Finding the thickness of a film with (001) faces at which ZrO2 (I4_1/amd) reaches a set band gap

The task is to find the thickness of a film with (001) faces at which ZrO2 (I4_1/amd) has a band gap of 3.11 eV, within 0.02 eV. The runs use PBEsol in Quantum ESPRESSO. The crystal structures were relaxed beforehand with another method, PBE. Runs can be done only at 5.4, 8.1, 10.8 and 13.5 Å.

Run one is made at 13.5 Å and gives 3.06 eV.

Result of the first run: too low, at an extreme setting. That leaves the settings on one side only. Next: 10.8 Å, which gives 3.11 eV. This is within the tolerance, so the search ends here.